## Searching crystals that contain molybdenum for a wanted density

We look for a crystal with a density of 9.223 g/cm³, within 0.400 g/cm³. There are 13 crystals that contain molybdenum to choose from. Each candidate is calculated on its own, with PW91 in SIESTA 5.4.2.

We already know the mean atomic mass of all candidates. The table gives it.

\begin{tabular}{lr}
\hline
candidate & mean atomic mass (u) \\
\hline
NbMoN2 (P-6m2) & 54.2 \\
MoN (P-62m) & 55.0 \\
MoSi2 (P6\_222) & 50.7 \\
Cr2MoO9 (Cmmm) & 28.7 \\
TiAl4Mo (Amm2) & 42.0 \\
Sr2TiMoS6 (I4/m) & 51.1 \\
PtWMo2 (P4/mmm) & 142.7 \\
W3Mo (P-1) & 161.9 \\
WMoO6 (P2\_1) & 47.0 \\
Re2MoO9 (Cmmm) & 51.0 \\
HfMoN (P3m1) & 96.1 \\
TiMoN2 (P-6) & 43.0 \\
HfMoCN (P3m1) & 75.1 \\
\hline
\end{tabular}

Among crystals that contain molybdenum, the density is mostly higher where the mean atomic mass is higher. This is known from earlier results. We choose candidates with it in mind.

Candidate 1 is TiMoN2. We get a density of 6.695 g/cm³.

This is too low. So we pick a crystal with a higher mean atomic mass: HfMoCN, with 75.1 u. It gives 11.196 g/cm³.

We draw a straight line through the last two results. It points to a mean atomic mass of about 61.0 u. The closest remaining crystal is MoN (55.0 u). Its result is 8.304 g/cm³.

Result of the search: none. The wanted crystal should have a mean atomic mass above 55.0 u and below 75.1 u. This follows from the search rule and the results so far. But no candidate we have not yet tried is in that range. The closest we got was 8.304 g/cm³, for MoN.